The question to be answered is which of 13 films with (010) faces that contain arsenic has an electron affinity of 3.856 eV, within 0.040 eV. The electron affinity is calculated for one candidate at a time with LDA in CP2K. The crystal structures had been relaxed with PBE before these calculations were made. The band gap of each candidate is known from earlier calculations and is listed in the table below.

| candidate | crystal structure | film | band gap (eV) |
|---|---|---|---|
| AlTlAsP(010) | Pm | 14.6 Å | 0.6 |
| Al2Ga4Sb4AsP(010) | – | 9 Å, P at the surface | 0.6 |
| Al4As3P(010) | Cm | 10.0 Å | 0.8 |
| AlGa2Sb2As(010) | – | 9 Å, As at the surface | 0.7 |
| Al3Ga3Bi2SbAs3(010) | Cm | 6.4 Å | 0.2 |
| GaInAs2(010) | Cm | 4.2 Å | 1.4 |
| K2NaAlAs2(010) | Ibam | 15.1 Å | 0.7 |
| AlGaIn3As3N2(010) | Cm | 5.8 Å | 0.5 |
| Ga3As2P(010) | Imm2 | 18.0 Å | 0.8 |
| Al4GaAsP4(010) | Cm | 7.9 Å | 1.3 |
| AlGa5As6(010) | Cm | 6.1 Å | 0.3 |
| CuAsS(010) | Pnma | 5.7 Å | 0.9 |
| Ga6As5P(010) | Cm | 12.1 Å | 0.9 |

For films with (010) faces that contain arsenic, earlier results indicate that the electron affinity is mostly smaller where the band gap is larger. This trend is used in choosing the next candidate.

A first calculation is made for Ga3As2P(010), giving 4.220 eV. A value above the target calls for a crystal with a larger band gap. The choice falls on CuAsS(010) (0.9 eV), which yields 4.177 eV. As the result is too high, Al4GaAsP4(010) is taken next, its band gap of 1.3 eV being larger. The calculation gives 4.435 eV. The result for Al4GaAsP4(010) has moved away from the target, contrary to the rule of thumb, so the band gap is evidently not all that matters. The search is nevertheless continued. Since the result exceeds the target, the next candidate should have a larger band gap. GaInAs2(010) is chosen (1.4 eV), and 3.829 eV is obtained. The search is concluded here, as this crystal gives the required value.